We search 12 crystals that contain zirconium for a bulk modulus of 10.5 GPa within 0.3 GPa, computing one candidate at a time with rev-vdW-DF2 in VASP. Earlier calculations give the volume per atom for every candidate. We collect these values in the following table.

```
candidate          volume per atom (Å³)
ZrS2 (CdI2 type)                   22.4
ZrPbBr6 (P312)                     34.6
Zr2Se3S (P-3m1)                    24.5
Zr2PtS6 (P-31m)                    21.6
ZrSO (P3m1)                        17.1
ZrSeS (P2/m)                       23.9
ZrSnSe2S2 (Pm)                     24.6
ZrS2 (P6_3mc)                      22.7
ZrPtSe2S2 (Pm)                     21.8
ZrHfS4 (P3m1)                      22.5
ZrSeS (P3m1)                       23.8
ZrTe2 (CdI2 type)                  29.7
```

Among crystals that contain zirconium, those with a larger volume per atom mostly have a lower bulk modulus in earlier results, and this guides our choice.

1. ZrSeS (P3m1) comes first, with a bulk modulus of 35.1 GPa.
2. The result lies above the target. You move to a larger volume per atom and pick ZrPbBr6 (34.6 Å³), which yields 10.5 GPa.

That matches the target of 10.5 GPa, and the search ends after two runs.